### Selecting a crystal by longitudinal speed of sound among crystals of space group Fmm2

This search looks among 14 crystals of space group Fmm2 for a longitudinal speed of sound of 4.443 km/s, within 0.200 km/s, calculating one candidate at a time with PET-OMat-S in UPET.

From earlier calculations, the mean nearest-neighbour distance is known for every candidate:

```
candidate    mean nearest-neighbour distance (Å)
CoNi12PdPt2                                 2.49
Al2In2SbAs3                                 2.57
Si2Ge3Sn3                                   2.54
Ga3InAs2N2                                  2.17
Al2In2Sb3As                                 2.64
Cs2Cu2IBr5                                  2.71
Fe3NiB2                                     2.14
Co7Pt                                       2.49
Ni3IrRu4                                    2.59
Ti2V2SiGe3                                  2.63
Fe3CoB2                                     2.14
Si3Ge4SnC8                                  1.95
Co2SnPb3                                    2.83
In8AsN7                                     2.21
```

For crystals of space group Fmm2, earlier results indicate that the longitudinal speed of sound is mostly lower where the mean nearest-neighbour distance is larger, which informs the choice of candidate. Starting with Fe3NiB2, the longitudinal speed of sound comes out as 6.976 km/s. Too high. Next comes Si2Ge3Sn3, whose mean nearest-neighbour distance is larger at 2.54 Å, and it gives 4.485 km/s. This matches the target of 4.443 km/s within the tolerance, and after two runs the crystal sought has been found.